At which thickness of a film with (100) faces does the band gap of Al2B3As5 (C2) reach 1.25 eV, within 0.04 eV? This section answers the question with HSE06@PBE calculations in GPAW 26.7.0. The structures were taken from an earlier relaxation with r2SCAN. Calculations are available only at 4.1, 8.2, 12.4 and 16.5 Å.

The first run, at 12.4 Å, gives 1.42 eV. A value above the target after one run leaves the direction open, so the next run is placed at 16.5 Å. The result is 1.47 eV. Since the step took the result further from the target, the next run goes the opposite way, to 8.2 Å. The result is 1.25 eV. The value falls within the tolerance, which ends the search after three runs.